# Biaxial strain in the (100) plane as a handle on the mean nearest-neighbour distance of ZrPtS4 (P2/m)

For ZrPtS4 (P2/m), we want the biaxial strain in the (100) plane that gives a mean nearest-neighbour distance of 2.4455 Å within 0.0006 Å. Calculations with PBE+D3(BJ) in the unnamed plane-wave code settle this. Keep in mind that runs can be done only at -1.6, -0.8, 0, +0.8 and +1.6 %.

Our first run is at 0 %. It yields 2.4510 Å. So far the result is too high, and stretching a crystal usually moves its atoms apart. That points to -0.8 % as the next setting. It gives 2.4482 Å. A straight line through the two latest results hits the target at about -1.57 %. The closest setting is -1.6 %, with a result of 2.4454 Å. This meets the target of 2.4455 Å within the tolerance, so no further runs are needed. In total the search took three runs.